The task is to find the share of C replaced by B at which Si3Ge2C (Cm) has a lattice parameter b of 3.582 Å, within 0.001 Å, using PBEsol in the unnamed code. Calculations are available only at 0, 8.33, 16.67 and 25 %.

At 16.67 %, the first run gives 3.588 Å. A second run is needed to find the direction, as the value is too high. At 0 % it gives 3.595 Å. A linear estimate from the last two runs puts the target near 31.0 %. The closest available setting is 25 %, which gives 3.582 Å. The search therefore ends, since the result is within the tolerance.